Find which of 10 crystals that contain tantalum has a density of states near the Fermi level within 0.01 states/eV per atom of 0.47 states/eV per atom. Each candidate is calculated in turn, using PBEsol in the unnamed plane-wave code.

The following table lists the volume per atom for each candidate, taken from earlier calculations.

\begin{tabular}{lrr}
\hline
candidate & structure & volume per atom (Å³) \\
\hline
TaNbW2 & F-43m & 16.458 \\
Ta2NbVC4 & P4/mmm & 10.520 \\
TaAl2W5 & P-4m2 & 15.456 \\
TaAl3 & P4/mmm & 16.399 \\
Zr2Ta2ReW & C2/m & 18.633 \\
TaNb4CN4 & P3m1 & 10.761 \\
TaNbSi2 & Immm & 15.399 \\
HfTa & Cm & 19.518 \\
ZrTaN2 & Pmma & 11.040 \\
Ta2SiGe & Pmm2 & 16.067 \\
\hline
\end{tabular}

Earlier results for crystals that contain tantalum show that those with a larger volume per atom mostly have a higher density of states near the Fermi level. This guides the choice.

1. Candidate 1 is ZrTaN2, with a density of states near the Fermi level of 0.40 states/eV per atom.
2. Since the value falls short of the target, we choose a larger volume per atom: TaNbSi2 (15.399 Å³), which gives 0.47 states/eV per atom.

This crystal therefore meets the requirement, which ends the search.